Using r2SCAN in VASP, we search 12 point defects in crystals that contain nitrogen for one with a substitution energy of 3.314 eV, allowing a deviation of 0.300 eV. Candidates are calculated one at a time. From earlier calculations, the candidates have the following values of change in volume per atom.

```json
[
  {"candidate": "TiN", "crystal structure": "rock salt", "defect": "H-doped, cell of 32 atoms", "change in volume (%)": -0.2},
  {"candidate": "YSc3InN5", "crystal structure": "R3m", "defect": "Si-doped, cell of 30 atoms", "change in volume (%)": 4.6},
  {"candidate": "Al6C3N2", "crystal structure": "R-3m", "defect": "P-doped, cell of 44 atoms", "change in volume (%)": 2.7},
  {"candidate": "HfWCN", "crystal structure": "P3m1", "defect": "Zr-doped, cell of 36 atoms", "change in volume (%)": 0.2},
  {"candidate": "Zr5TiN6", "crystal structure": "Pmmm", "defect": "Nb-doped, cell of 24 atoms", "change in volume (%)": -1.1},
  {"candidate": "Hf8N5", "crystal structure": "P-4m2", "defect": "P-doped, cell of 26 atoms", "change in volume (%)": 3.9},
  {"candidate": "Ge3N4", "crystal structure": "Fd-3m", "defect": "Pt-doped, cell of 28 atoms", "change in volume (%)": 1.4},
  {"candidate": "Nb4Al2CN", "crystal structure": "P-3m1", "defect": "Ta-doped, cell of 32 atoms", "change in volume (%)": -0.1},
  {"candidate": "YScAlN3", "crystal structure": "Cm", "defect": "Zr-doped, cell of 24 atoms", "change in volume (%)": 0.3},
  {"candidate": "Nb2MoCN2", "crystal structure": "P-6m2", "defect": "Ru-doped, cell of 24 atoms", "change in volume (%)": 0.5},
  {"candidate": "Hf3TiN4", "crystal structure": "Pmmm", "defect": "Zr-doped, cell of 32 atoms", "change in volume (%)": 0.4},
  {"candidate": "ScAlN2", "crystal structure": "R-3m", "defect": "Hg-doped, cell of 32 atoms", "change in volume (%)": 4.0}
]
```

In earlier results for point defects in crystals that contain nitrogen, the change in volume per atom and the substitution energy mostly rise together, so a larger change in volume per atom points to a higher substitution energy. This guides the choice.

The search starts with Nb-doped Zr5TiN6, which gives 1.538 eV.

The value falls short of the target, so we go to a larger change in volume per atom. For Zr-doped HfWCN (change in volume per atom 0.2 %), the result is 0.126 eV.

The result for Zr-doped HfWCN went the wrong way, despite the rule of thumb. The change in volume per atom alone does not settle the question, so we keep searching. Since the result is below the target, we look for a larger change in volume per atom. P-doped Al6C3N2, at 2.7 %, gives 1.609 eV.

Since the result is below the target, we look for a larger change in volume per atom. Hg-doped ScAlN2, at 4.0 %, gives 8.007 eV.

The value lies above the target. We therefore choose a crystal with a smaller change in volume per atom, namely P-doped Hf8N5 (3.9 %), which gives 3.132 eV.

With a result this close to 3.314 eV, this crystal is the answer, found after five runs.